**A crystal with a chosen maximum atomic spin moment among crystals that contain molybdenum**

One candidate at a time, LDA calculations in FLEUR give the maximum atomic spin moment of 10 crystals that contain molybdenum, until one reaches 3.7 μB within 0.1 μB. All structures were taken after a relaxation with PBE. For each candidate, the density of states near the Fermi level is already known from previous calculations:

```
candidate  structure  DOS within 0.2 eV of the Fermi level (states/eV per atom)
HfMoSe4       P4/mmm                                                       0.60
CrMoB4          Immm                                                       0.64
Fe3Mo3Sn2      P-6m2                                                       0.66
TiCo4Mo        F-43m                                                       1.80
CrMoB4        P6/mmm                                                       0.70
Ba2CoMoO6      Fm-3m                                                       0.46
VMoN2         P4/mmm                                                       0.87
Ba2FeMoO6      Fm-3m                                                       0.22
CrMoC2          R-3m                                                       0.79
Fe3Mo3Ge2       Pmmm                                                       0.98
```

The choice of candidate follows a pattern seen earlier for crystals that contain molybdenum. Where the density of states near the Fermi level is higher, the maximum atomic spin moment is mostly smaller.

We begin with TiCo4Mo. Its maximum atomic spin moment comes out as 0.0 μB. To raise the result, we choose HfMoSe4, whose density of states near the Fermi level of 0.60 states/eV per atom is lower. The calculation gives 1.3 μB. This is too low, so a crystal with a lower density of states near the Fermi level is next: Ba2FeMoO6, with 0.22 states/eV per atom. It gives 3.7 μB. That settles the search: this crystal is the one wanted.